The task is to find which of 10 crystals that contain potassium has a mean nearest-neighbour distance of 2.7597 Å, to within 0.0300 Å. We work through the candidates one by one. The calculations use PBE in CP2K 2026.2.

The mean atomic mass of each candidate is already known. It is listed below.

```
candidate,structure,mean atomic mass (u)
KLaZnH6,P3m1,27.72
KNa2ScF6,Fm-3m,24.40
K2O,antifluorite,31.40
CsKBr2,P4/mmm,82.95
KZr2BiO6,Pmm2,52.65
KLaSn2O6,Fm-3m,51.14
K3NbO8,I-42m,28.18
KBiO2,R-3m,70.02
KTiSeO,Pmm2,45.48
RbKCu2F6,Fm-3m,36.56
```

Earlier results for crystals that contain potassium show a trend. Those with a higher mean atomic mass mostly have a larger mean nearest-neighbour distance. I used this to choose the next candidate.

We start with KLaZnH6. The result is 1.9745 Å. Since the result is too low, we look for a higher mean atomic mass. KZr2BiO6 has 52.65 u. Its result is 2.1588 Å. The result is below the target. The next candidate should have a higher mean atomic mass. We choose CsKBr2, at 82.95 u. It gives 3.6990 Å. Fitting a straight line to the last two results, we expect the target at a mean atomic mass of about 64.47 u. The best match left is KBiO2, with 70.02 u. This gives 2.5562 Å. At this point no candidate is left to try in the expected range. The search rule and the earlier results put the mean atomic mass of the wanted crystal between 70.02 u and 82.95 u. The closest we found was KBiO2, at 2.5562 Å. The search ends without a crystal that fits.